**Identification of a crystal with a specified minimum direct gap among crystals of space group P3m1 that contain selenium**

A crystal with a minimum direct gap of 0.77 eV, within a tolerance of 0.09 eV, is sought among 10 crystals of space group P3m1 that contain selenium. Calculations are performed one crystal at a time, with evGW0@r2SCAN in VASP. All structures were relaxed beforehand with r2SCAN, and these geometries were kept for the present calculations.

The mean atomic mass of each candidate is already known and is listed below.

| candidate | mean atomic mass (u) |
|---|---|
| BeCd2Se3 | 78.46 |
| MgSnPbSe3 | 97.85 |
| Zn2CdSeS2 | 64.38 |
| MgCd2Se3 | 81.01 |
| MgZn2SeS2 | 49.69 |
| Zn2BeSeS2 | 47.14 |
| MgZn3Se4 | 67.04 |
| Zn3CdTe2Se2 | 90.21 |
| MgZn3Te2Se2 | 79.20 |
| ZnCd3Se4 | 89.81 |

The choice of candidates is guided by earlier results for crystals of space group P3m1 that contain selenium, in which a higher mean atomic mass mostly goes with a smaller minimum direct gap.

MgZn3Te2Se2 was calculated first and yielded 1.85 eV.

To bring the value down, the search moved to a higher mean atomic mass: MgSnPbSe3, with 97.85 u, gave 0.72 eV.

This crystal reproduces 0.77 eV within the tolerance and is therefore the one that was looked for.